Setting the formation energy of W2MoSi6 (C222) by varying the share of Si replaced by Ge

The task is to find the share of Si replaced by Ge at which W2MoSi6 (C222) has a formation energy of −0.05 eV/atom, to within 0.02 eV/atom. Each run uses PBEsol in SIESTA 5.4.2. Runs can only be done at 0, 16.7, 50, 83.3 and 100 %. Nothing in between is available.

The first run, at 0 %, gives −0.44 eV/atom. Run 1 was at an end of the available range. The value was too low. The search continues on the one remaining side. Setting 16.7 % gives −0.35 eV/atom. From a linear estimate through the last two points, the target lies near 72 %. The closest available setting, 83.3 %, yields −0.05 eV/atom. This meets the tolerance, which ends the search after three runs.

Each run described in this section is given in the table, ordered by when it was made.

```json
[
  {"share replaced (%)": 0, "formation energy (eV/atom)": -0.44},
  {"share replaced (%)": 16.7, "formation energy (eV/atom)": -0.35},
  {"share replaced (%)": 83.3, "formation energy (eV/atom)": -0.05}
]
```